At which pressure does the minimum direct gap of CsLuTi2O6 (Amm2) reach 4.402 eV, within 0.010 eV? We answer this with HSE06 calculations in VASP. The atomic positions and cells had been relaxed with r2SCAN before these runs. Only a fixed set of settings can be used. These are 0, 1.5, 3, 4.5 and 6 GPa.

The first setting is 0 GPa. It gives 4.528 eV. The first setting lies at the end of the range. Its value is too high. So the search continues on the one side that is left, with 1.5 GPa. This gives 4.461 eV. By a straight line through the last two runs, the target lies near 2.8 GPa. The nearest setting is 3 GPa. It yields 4.408 eV. The value matches 4.402 eV within the tolerance, and no further run is needed.

Each run is shown below, in the order in which it was made.

| pressure (GPa) | minimum direct gap (eV) |
|---|---|
| 0 | 4.528 |
| 1.5 | 4.461 |
| 3 | 4.408 |